The question was which pressure brings the lattice parameter a of HgBiO2 (P6_3/mmc) to 3.5284 Å, give or take 0.0070 Å. I answered it with PBE runs in VASP 6.6.1. The calculations can only be done at 0, 1.5, 3 and 6 GPa, so those are the values to pick from.

At 3 GPa, the result was 3.5917 Å.
So far the value is too high. Since pressure usually shortens the lattice parameters, the next setting should be 6 GPa. It gives 3.5249 Å.
This lies within the tolerance of the target. The search took two runs.
Interpolating between runs, exactly 3.5284 Å would be reached at about 5.84 GPa.